Here the aim is to find, among 10 crystals that contain selenium, one with a maximum zone-centre phonon frequency without LO shift of 288.3 cm⁻¹, within 6.0 cm⁻¹. The calculations use MACE-MPA-0+D3(BJ) in MACE 0.3.16 and cover one candidate at a time. The mean atomic mass is already known for all candidates. It is given in the table below.

| candidate | mean atomic mass (u) |
|---|---|
| Sb3AsTe5Se (Cm) | 116 |
| Bi5Sb3Se12 (Pm) | 118 |
| Sb4Te5Se (P2/m) | 120 |
| Hf5SeS9 (P3m1) | 84 |
| Mo2TeSe3 (Imm2) | 93 |
| InAuSe2 (P-4m2) | 117 |
| HfSnSe2S2 (P2/m) | 87 |
| Ga8Te2Se5S (Pm) | 77 |
| AlGaCu2Te2Se2 (C2) | 80 |
| GaTlTeSe (R3m) | 120 |

For crystals that contain selenium, a higher mean atomic mass mostly goes with a lower maximum zone-centre phonon frequency without LO shift. The search uses this as a guide. InAuSe2 is the first candidate. Its maximum zone-centre phonon frequency without LO shift is 185.3 cm⁻¹. The result is too low. The next candidate is HfSnSe2S2, with a lower mean atomic mass of 87 u. It gives 289.9 cm⁻¹. The search ends with HfSnSe2S2. Its value, 289.9 cm⁻¹, lies within the tolerance. It took two runs.